Using LDA in GPAW, we look for the biaxial strain in the (0001) plane at which ZnCd3S4 (P3m1) has a density of 4.79 g/cm³, give or take 0.01 g/cm³. Only the settings -2.4, -1.2, 0, +1.2 and +2.4 % can be used for runs.

The first run, at 0 %, gives 4.92 g/cm³. The next run uses +1.2 %. It was chosen because the value so far is too high and because stretching a crystal usually lowers its density. The result is 4.86 g/cm³.

A linear estimate based on the last two runs points to about +2.6 %. At +2.4 %, the closest setting available, we obtain 4.79 g/cm³. That is close enough to 4.79 g/cm³ to fall within the tolerance, and the search stops after three runs.

The runs from this workflow are gathered in the table below, in the order of execution.

```
strain (%)  density (g/cm³)
0                      4.92
1.2                    4.86
2.4                    4.79
```